Goal: a volume per atom of 15.687 Å³ for Al2CuAg (P-6m2), within 0.010 Å³, by adjusting the biaxial strain in the (10-10) plane. Calculations: SevenNet-0, SevenNet. Runs are possible at 0, +1, +2 and +3 % and at no other settings.

First run: +1 %, result 15.622 Å³. The result so far is too low. Since stretching a crystal usually gives it more volume, I moved to +2 %, which gives 15.684 Å³. That is within the tolerance, so the search ends here.